Searching crystals that contain tellurium for a chosen band gap

Among 11 crystals that contain tellurium, we look for a band gap of 2.398 eV, within 0.100 eV. Calculations with revPBE in ABINIT 10.8.3 handle one candidate at a time. These calculations start from structures relaxed with PBEsol.

For every candidate, the mean atomic mass is already known:

| candidate | mean atomic mass (u) |
|---|---|
| GeSb2Te2Se2 (R3m) | 104.18 |
| Cd3HgTe3S (R3m) | 119.08 |
| GeTe2O6 (P2_1/c) | 47.09 |
| Cd3HgTeSe2S (Cm) | 106.93 |
| GeBi2Te2Se2 (R3m) | 129.10 |
| Cd3HgTe2SeS (Cm) | 113.01 |
| Mg4Te3Se (P-4m2) | 69.87 |
| TiGeTe4O12 (P-1) | 45.72 |
| TiSnTe4 (Imma) | 112.83 |
| Li2GePbTe4 (I-4) | 100.51 |
| MgHg4Te5 (I-4m2) | 146.47 |

Earlier results for crystals that contain tellurium show a pattern. Those with a higher mean atomic mass mostly have a smaller band gap. That helps steer the search. First up is Cd3HgTe2SeS, with a result of 0.284 eV. This is below the target. A candidate with a lower mean atomic mass should help, and GeTe2O6 has one, at 47.09 u. Its result is 3.711 eV. A straight line through the last two results puts the target at a mean atomic mass of about 72.35 u. Of the candidates left, Mg4Te3Se comes nearest, at 69.87 u. It gives 2.364 eV. That makes this crystal the answer. It took three runs to find it.